At which pressure does the lattice parameter c of ZnCd3Te3Se (R3m) come to 43.2731 Å, within 0.0200 Å? We answer this with PBEsol calculations in VASP. We can only run the calculation at 0, 0.5, 1 and 1.5 GPa.

Our first run is at 0 GPa and gives 43.6660 Å. With the value too high at this point, the physics helps: pressure usually shortens the lattice parameters. Following that, the next setting is 1 GPa, which gave 43.3902 Å. A linear estimate based on the last two runs gives about 1.42 GPa. The closest available choice is 1.5 GPa, which yields 43.2614 Å. That falls within the tolerance, which finishes the search after three runs.